Working out the biaxial strain in the (110) plane needed for a given density in ZrW2 (cubic Laves)

The question was at which biaxial strain in the (110) plane the density of ZrW2 (cubic Laves) would reach 13.65 g/cm³, within 0.02 g/cm³, and we answered it with MACE-MPA-0 calculations in MACE. Only the settings -1, -0.5, 0, +0.5 and +1 % are admissible for the calculations.

We started at +0.5 % and got 13.43 g/cm³. At this point the value was too low. We knew that stretching a crystal usually lowers its density, so we moved to -0.5 %, which gave 13.57 g/cm³. We drew a straight line through the last two points, which hit the target near -1.07 %. We ran at -1 %, the closest setting we had, and got 13.65 g/cm³. That fell inside the tolerance, and we were done after three runs.